Question: which pressure brings the mean nearest-neighbour distance of AlN (rock salt) to 2.033 Å, within 0.001 Å? Method: PW91 in GPAW 26.7.0. Runs are available only at 0, 1.5, 3 and 6 GPa.

The first run, at 3 GPa, gives 2.030 Å.

A value that is too low calls for a change of setting. It is known that pressure usually brings the atoms closer together. This points to 1.5 GPa. With 1.5 GPa, the value is 2.033 Å.

This is within the tolerance of the target. The search ends.